# Dependence of the lattice parameter c of NiCu2Ag3Sn2 (R3m) on the pressure and search for a target value

The aim is to identify the pressure for which the lattice parameter c of NiCu2Ag3Sn2 (R3m) equals 21.919 Å to within 0.040 Å. This is addressed by calculations with SevenNet 0.13.0 at the SevenNet-l3i5 level. Only the settings 0, 4, 8 and 12 GPa could be sampled in the runs.

The search is started at 0 GPa, which yields 22.629 Å. Because pressure usually shortens the lattice parameters, and the current value is too high, the search was moved to 8 GPa. There, 22.013 Å was obtained.

The change moved the result towards the target without reaching it, so the setting is advanced further to 12 GPa. This gives 21.796 Å. The search was ended without a match. Although 21.919 Å lies between the results of 8 GPa and 12 GPa, adjacent in the set of available settings, both deviate by more than the tolerance. The nearest value, 22.013 Å, was obtained with 8 GPa, and interpolation places the target at about 9.7 GPa.

The runs are summarized below in chronological order.

```
pressure (GPa)   c (Å)
0               22.629
8               22.013
12              21.796
```